The question addressed here was at which pressure the lattice parameter a of Hg2PbP2 (P-4m2) would equal 3.81 Å to within 0.01 Å. It was answered with PBE calculations in VASP. The grid of settings comprised 0, 1.5, 3 and 6 GPa only.

At 0 GPa, the initial calculation yielded 3.93 Å. The value obtained so far was too high. Since pressure usually shortens the lattice parameters, the next run used 1.5 GPa, which gave 3.88 Å.

The straight line through the previous two runs crossed the target at about 3.6 GPa. At 3 GPa, the setting nearest to this, the value was 3.85 Å. According to a linear estimate based on the last two runs, the target lay at about 5.0 GPa. The next run was therefore made at 6 GPa, giving 3.79 Å. No available setting reproduced the target of 3.81 Å within the tolerance. It lay between the results for the neighbouring settings 3 GPa and 6 GPa. The better of these was 6 GPa, with 3.79 Å, and a straight line through both results crossed the target at approximately 5.0 GPa.

All runs described above are listed in the table below in the order in which they were performed.

```
pressure (GPa)  a (Å)
0                3.93
1.5              3.88
3                3.85
6                3.79
```